The aim is to identify which of 11 crystals that contain magnesium has a longitudinal speed of sound of 7.9 km/s, within 0.1 km/s. The longitudinal speed of sound is calculated for one candidate at a time with r2SCAN in the unnamed plane-wave code.

The volume per atom of each candidate is known from earlier calculations and is listed below.

| candidate | volume per atom (Å³) |
|---|---|
| Mg6TeSe5 (C2/m) | 21.466 |
| MgZn2CdO4 (Amm2) | 13.412 |
| MgZrN2 (P3m1) | 12.703 |
| MgAg2 (cubic Laves) | 19.284 |
| MgHgTeSe (P3m1) | 30.995 |
| MgZnGe2O6 (R3) | 9.784 |
| Mg2CdO3 (P2_1/m) | 10.605 |
| MgGa2O4 (Imma) | 10.093 |
| Mg2TeSe (R3m) | 29.885 |
| YMg (CsCl type) | 27.763 |
| Mg6Te5Se (C2/m) | 25.345 |

In earlier results for crystals that contain magnesium, the volume per atom and the longitudinal speed of sound mostly move in opposite directions: a larger volume per atom goes with a lower longitudinal speed of sound. This trend is used in selecting the next candidate.

A first calculation for Mg6Te5Se gave a longitudinal speed of sound of 4.6 km/s. To bring the value up, the next pick had a smaller volume per atom. It was MgGa2O4, whose volume per atom was 10.093 Å³, and the result was 7.9 km/s. The result lies within the tolerance, and the crystal is taken as the one that was looked for.